Using PBEsol in VASP 6.6.1, we calculate the effective electron mass of 16 crystals that contain selenium one by one until one reaches 0.386 mₑ within 0.020 mₑ.

The minimum direct gap of each candidate is known from earlier calculations:

\begin{tabular}{lrr}
\hline
candidate & structure & minimum direct gap (eV) \\
\hline
Zn2Cd4Te5Se & Pmm2 & 0.6 \\
Al2BiSe4 & P4/nnc & 2.4 \\
Zn5Se4S & I-4m2 & 1.3 \\
Cd3Se2S & Cmc2\_1 & 0.7 \\
CaCu2SnSe4 & I-42m & 0.3 \\
Zn5TeSeS3 & Imm2 & 1.1 \\
NbCu3Se4 & P-43m & 1.8 \\
MgZn3Se4 & I-42m & 1.5 \\
Mg2SeS & P4/mmm & 2.2 \\
Mg4Te2SeS & P-42m & 1.8 \\
Y2Se3 & P-3m1 & 1.5 \\
Zn2Cd2TeSe3 & P3m1 & 0.5 \\
Rb2ScInSe4 & I-42m & 2.2 \\
MgZnTeSe & R3m & 1.5 \\
ZnCd3Se2S2 & Pm & 0.8 \\
Cd4Te2SeS & P-42m & 0.4 \\
\hline
\end{tabular}

Earlier results for crystals that contain selenium show that those with a larger minimum direct gap mostly have a larger effective electron mass. This guides the choice.

The first calculation, for Mg2SeS, gives 0.312 mₑ. The value falls short, so we choose a larger minimum direct gap. Al2BiSe4, with 2.4 eV, gives 0.399 mₑ. This crystal is therefore the one looked for. Search complete after two runs.